### Screening crystals of space group Cm that contain oxygen for a specified minimum direct gap

Which of 8 crystals of space group Cm that contain oxygen has a minimum direct gap of 1.636 eV, within 0.090 eV? The minimum direct gap is calculated for one candidate at a time with PBE+D3(BJ) in SIESTA 5.4.2. The volume per atom of each candidate is known from previous calculations:

```
candidate,volume per atom (Å³)
Ga3InO6,11.82
LuAlGa2O6,11.70
Al2GaInO6,10.80
MgZn7O8,12.05
Al3InO6,10.69
GaInO3,12.38
AlGaO3,10.16
Zn3CdO4,13.20
```

Among crystals of space group Cm that contain oxygen, a larger volume per atom mostly goes with a smaller minimum direct gap, according to earlier results. The search uses this.

First calculated: MgZn7O8, at 1.213 eV.

The value is below the target, so LuAlGa2O6 comes next. Its volume per atom, 11.70 Å³, is smaller, and its result is 2.570 eV.

Joining the last two results by a straight line, the target corresponds to a volume per atom near 11.94 Å³. Next is Ga3InO6, at 11.82 Å³, giving 1.589 eV.

This crystal meets the criterion, so no further candidates are checked.